## Searching films that contain magnesium for a given surface energy

Which of 10 films that contain magnesium has a surface energy of 1.74 J/m², within 0.04 J/m²? I calculate the surface energy with PBEsol in the unnamed plane-wave code, one candidate at a time. For each candidate, the mean nearest-neighbour distance is known from earlier work, and I collect the values in the following table.

| candidate | crystal structure | film | mean nearest-neighbour distance (Å) |
|---|---|---|---|
| Mg2C(110) | antifluorite | 3.8 Å | 2.2229 |
| MgHgTe2(110) | I-42d | 11.4 Å | 2.7609 |
| MgZn2CdS4(11-20) | P3m1 | 5.9 Å | 2.3113 |
| Mg2Ge(311) | antifluorite | 5.8 Å | 2.5725 |
| MgAl5(010) | C2/m | 5.8 Å | 2.8078 |
| MgAg2GeTe4(100) | I-42m | 6.3 Å | 2.6407 |
| MgFeF4(100) | Cmmm | 6.7 Å | 1.9620 |
| MgZn4O5(100) | I-4 | 7.2 Å | 1.9113 |
| Mg2Cd3Te3Se2(010) | Cm | 6.7 Å | 2.6257 |
| Mg2AlAgS4(100) | I-42m | 11.3 Å | 2.2990 |

I choose the candidates using a trend from earlier results: among films that contain magnesium, the surface energy is mostly lower where the mean nearest-neighbour distance is larger.

The first candidate is Mg2Cd3Te3Se2(010), and its surface energy comes out as 0.37 J/m². Too low. The next candidate should have a smaller mean nearest-neighbour distance, so I pick MgZn4O5(100) (1.9113 Å), which gives 1.76 J/m². So this crystal is the one I wanted, and I stop here.